My aim was to find the biaxial strain in the (001) plane for which the band gap of SiO2 (rutile) comes to 5.41 eV with an accuracy of 0.06 eV. I did this with PBE+D3(BJ) in SIESTA 5.4.2. Only -3, -1.5, 0, +1.5 and +3 % could be used as settings in my runs.

For a starting point I chose 0 %. This gave 5.03 eV. The value was below the target, but with only one run I did not know in which direction to change the setting. I therefore tried +1.5 % next and got 4.78 eV. That step took me further from the target. I therefore went to the other side and calculated at −1.5 %, getting 5.30 eV. I had moved in the right direction but was still short of the target, so my next run was at −3 %, further along. The result was 5.59 eV. My search ended without a suitable setting. The target of 5.41 eV falls between the results of −3 % and −1.5 %, and since these are neighbours, there is nothing in between to try. The closest result is 5.30 eV, for −1.5 %. Interpolating linearly, I would expect the target at about −2.1 %.

I have collected every run in the following table, keeping the order in which they were done.

```
strain (%)  band gap (eV)
0                    5.03
1.5                  4.78
−1.5                 5.30
−3                   5.59
```